A maximum lasting d-shell moment of 0.145 μB, within 0.010 μB, is looked for among 14 crystals that contain titanium. Candidates are calculated singly with PBEsol+DMFT in w2dynamics. The crystal structures had been relaxed with r2SCAN before these calculations. DMFT describes the paramagnet at 600 K. Values of maximum instantaneous d-shell moment, known for each candidate from previous calculations, are summarised in the following table.

| candidate | max. instantaneous moment of a d shell (μB) |
|---|---|
| Ti3Al2Mo (P-3m1) | 1.681 |
| TiTaNbRu3 (P4mm) | 1.742 |
| Ti5SeS3 (Cm) | 1.636 |
| ZrTi5O6 (P-62m) | 1.458 |
| ZrHf2TiO2 (C2/m) | 1.534 |
| ZrTiCN (R3m) | 1.471 |
| TiTa (CsCl type) | 1.643 |
| Ti3Ta3SiGe2 (P-62m) | 1.618 |
| TiW (Fd-3m) | 1.634 |
| Ti2SiN (P6_3/mmc) | 1.560 |
| TiAl2Ru (F-43m) | 1.614 |
| TiTaMo4 (Cmmm) | 1.744 |
| Sr4TiRuO8 (Cmmm) | 2.023 |
| TiNbC2 (R-3m) | 1.646 |

The candidates were chosen with the help of a trend seen in earlier results for crystals that contain titanium: where the maximum instantaneous d-shell moment is larger, the maximum lasting d-shell moment is mostly larger as well.

First, Sr4TiRuO8 is tried, giving 1.653 μB.

The result is above the target. ZrHf2TiO2, whose maximum instantaneous d-shell moment is smaller (1.534 μB), is calculated next, and 0.071 μB is obtained.

Following a straight line through the last two results, a maximum instantaneous d-shell moment of about 1.557 μB should fit. Ti2SiN, with 1.560 μB, is the nearest remaining and gives 0.078 μB.

The value lies below the target, and a candidate with a larger maximum instantaneous d-shell moment is taken: Ti3Ta3SiGe2 (1.618 μB), which gives 0.139 μB.

The target of 0.145 μB is met within the tolerance, so this crystal is the one that was looked for.